For Ta2NbSi6 (C222), the task is to find the pressure at which the volume per atom equals 14.44 Å³ to within 0.04 Å³. The runs below are PBE calculations done in GPAW. The runs can only be made at the following settings: 0, 2.5, 5 and 7.5 GPa.

The first run, at 0 GPa, gives 14.71 Å³. We know that pressure lowers the volume per atom. With the current value too high, this points to 2.5 GPa as the next setting, which gives 14.52 Å³.

The last step went the right way but not far enough. The next run goes further, to 5 GPa, and gives 14.33 Å³. Neither 2.5 GPa nor 5 GPa gives a result within the tolerance, although 14.44 Å³ lies between their results and no setting exists between them. Of the two, 2.5 GPa is closer, with 14.52 Å³. If we draw a straight line between the two results, it meets the target at about 3.6 GPa.